# ZnSnO3 (R3c): solving for the biaxial strain in the (11-20) plane that yields a given minimum direct gap

The question here is at which biaxial strain in the (11-20) plane the minimum direct gap of ZnSnO3 (R3c) reaches 1.504 eV, within 0.020 eV. We answer it with EV93 calculations in VASP 6.6.1. The geometries going into these calculations come from a prior relaxation with r2SCAN. Only the following settings are available for runs: 0, +1, +2 and +3 %.

We start at 0 % and get 1.726 eV. With the first run at the end of the range already too high, every remaining candidate lies on one side. The workflow picks +2 % and obtains 1.494 eV. The result falls within the tolerance, which completes the search.